The question considered here is which biaxial strain in the (010) plane brings the mean nearest-neighbour distance of CaH2 (Pnma) to 2.272 Å, to within 0.002 Å. It is answered by calculations in Quantum ESPRESSO 7.5 with PBE. Runs were possible at -2.4, -1.6, -0.8 and 0 % only, and the discussion below is confined to these settings.

The search begins at 0 %, where the result is 2.291 Å.

At -1.6 %, the calculation gives 2.271 Å. This setting was selected because the preceding value was too high and because stretching a crystal usually moves its atoms apart.

The result agrees with the target of 2.272 Å to within the tolerance, so no further runs are required.